This section searches 13 molybdenum vacancies for a defect formation energy of 5.27 eV, with a tolerance of 0.07 eV. Each candidate is calculated in turn with PBE+D3(BJ) using GPAW 26.7.0.

The outward shift of the neighbours of the candidates, as obtained in earlier calculations, is summarised in the following table.

| candidate | crystal structure | defect | mean outward shift of neighbours (Å) |
|---|---|---|---|
| TaWMo2Se8 | Pmm2 | Mo vacancy (site 2 of 2), cell of 23 atoms | -0.04 |
| WMoS4 | P-6m2 | Mo vacancy, +3% biaxial strain in the (0001) plane, cell of 23 atoms | 0.03 |
| Mo2TeSeS2 | P3m1 | Mo vacancy (next to 6 S), cell of 23 atoms | 0.04 |
| Mo4SeS7 | Pm | Mo vacancy (site 1 of 4), cell of 23 atoms | -0.02 |
| WMoO4 | P-6m2 | Mo vacancy, cell of 23 atoms | 0.09 |
| TaMoS4 | P-6m2 | Mo vacancy, cell of 23 atoms | 0.04 |
| Mo2TeS3 | P3m1 | Mo vacancy (next to 3 S and 3 Te), cell of 23 atoms | -0.07 |
| NbWMo2S8 | P3m1 | Mo vacancy (site 2 of 2), cell of 35 atoms | 0.05 |
| Mo2SeS3 | P-3m1 | Mo vacancy (next to 3 S and 3 Se), cell of 35 atoms | -0.01 |
| Mo2Se3S | P3m1 | Mo vacancy (next to 3 S and 3 Se), cell of 23 atoms | -0.03 |
| TaMo3S8 | P-6m2 | Mo vacancy (site 1 of 2), cell of 35 atoms | 0.06 |
| Mo4Te2Se3S3 | Pm | Mo vacancy (site 1 of 4), cell of 23 atoms | 0.04 |
| WMoSe4 | P-6m2 | Mo vacancy, −1.2% biaxial strain in the (0001) plane, cell of 23 atoms | -0.08 |

The choice of candidates is guided by earlier results for molybdenum vacancies, in which a larger outward shift of the neighbours mostly coincides with a higher defect formation energy.

Starting with the Mo vacancy in WMoO4, the defect formation energy is found to be 6.10 eV. Too high a value calls for a smaller outward shift of the neighbours, so the Mo vacancy in TaMoS4 (0.04 Å) follows. It gives 6.85 eV. The calculation for the Mo vacancy in TaMoS4 did not bring the result closer to the target, which shows that factors other than the outward shift of the neighbours play a part. The search goes on. To bring the value down, the next candidate is the Mo vacancy in Mo2TeS3, with a smaller outward shift of the neighbours of -0.07 Å. Its result is 3.97 eV. A straight line through the last two results places the target at an outward shift of the neighbours of about -0.02 Å. Of the remaining candidates, the Mo vacancy in Mo4SeS7 comes closest with -0.02 Å, and it gives 6.06 eV. A straight line through the previous two results reaches the target at an outward shift of the neighbours of about -0.04 Å. Calculating the Mo vacancy in TaWMo2Se8, the closest remaining candidate at -0.04 Å, gives 5.29 eV. This crystal matches the target 5.27 eV, so the search stops here after five runs.